We want the biaxial strain in the (010) plane at which WMo (Cmmm) has a density of 14.176 g/cm³, within 0.020 g/cm³. To find it, runs are made with CHGNet 0.3.0 in the chgnet package. The choice of settings is limited to 0, +1.5, +3 and +4.5 %, and no further values can be calculated.

Starting at 0 %, we obtain 14.448 g/cm³.

The current value is too high. It is known that stretching a crystal usually lowers its density, so the appropriate next step is +3 %, for which the value is 14.185 g/cm³. This is within the tolerance of the target, and the search is complete.